## Worked exercise: screening films that contain arsenic for a given electron affinity

Using r2SCAN in VASP 6.6.1, we calculated the electron affinity of one candidate at a time, looking among 12 films that contain arsenic for a value of 4.195 eV within 0.030 eV. All crystal structures had been relaxed beforehand with PBEsol. The band gap of each candidate was already known from earlier calculations and is listed below.

```
candidate           crystal structure                     film  band gap (eV)
GaInAsP(11-20)                   P3m1                    8.1 Å           1.78
AlInSbAs(11-20)                   R3m                    8.7 Å           1.20
Ga2In3AsP4(010)                  Imm2                    4.1 Å           1.56
In3Sb2As(10-10)                     –  12 Å, As at the surface           0.82
LiAsSe2(110)                     C2/m                   10.8 Å           0.68
Rh4SbAs3Te4(001)                    –  12 Å, Sb at the surface           0.31
Ga3SbAs2(100)                   I-4m2                   10.3 Å           0.78
Ga2AsP(11-20)                     R3m                    7.8 Å           1.35
AlGaSbAs(11-20)                  P3m1                    8.4 Å           1.42
MgSiAs2(110)                    I-42d                    4.2 Å           1.35
Al2In3Sb4As(11-20)                R3m                    8.9 Å           1.05
AlIn2Sb2As(010)                  Imm2                   19.9 Å           0.77
```

The choice was guided by earlier results for films that contain arsenic: among them, a larger band gap mostly came with a smaller electron affinity. Starting with AlInSbAs(11-20), we found an electron affinity of 3.967 eV. The last value fell short of the target, so In3Sb2As(10-10), with its smaller band gap of 0.82 eV, was calculated next, giving 4.190 eV. This crystal met the target within the tolerance, and the search ended after two runs.